### What biaxial strain in the (001) plane gives Co3NiSi8 (I4/mmm) the in-plane stress we want?

We want the biaxial strain in the (001) plane at which Co3NiSi8 (I4/mmm) has an in-plane stress of −2.06 GPa, to within 0.40 GPa, and we find it with PBE calculations in GPAW 26.7.0. The possible settings are -2, -1, +1 and +2 %. Runs at other values are not an option.

A first calculation at −2 % yields −4.12 GPa. The value so far is too low. Since more stretching needs more tensile stress, the next setting to try is −1 %, which gives −2.09 GPa. That is within the tolerance, so the search ends here after two runs.